Using GFN1-xTB in tblite, the biaxial strain in the (001) plane is varied until the density of GaAs (zinc blende) lies within 0.01 g/cm³ of 4.80 g/cm³. Only the settings 0, +1.5, +3 and +4.5 % were available for the runs.

With the setting at 0 %, the first result is 4.98 g/cm³.

The value so far is too high. Since stretching a crystal usually lowers its density, the next setting is +1.5 %, which gives 4.91 g/cm³.

According to a straight line through the two latest runs, the target should be met near +3.9 %. The nearest setting, +4.5 %, gives 4.80 g/cm³.

Here the target of 4.80 g/cm³ is met within the tolerance, after three runs in total.